We next determine the biaxial strain in the (001) plane that gives Si6SnC7 (I-4m2) a mean nearest-neighbour distance of 1.905 Å, within 0.002 Å, through a series of PET-OMat-S calculations in UPET. Runs are available at -2, -1, 0, +1 and +2 % and at no other settings.

A first run at 0 % returns 1.921 Å.

The value so far is too high. Since stretching a crystal usually moves its atoms apart, the next run moved to -2 %, which gave 1.904 Å.

That result lies within the tolerance, and no further runs were needed. The search took two runs in total.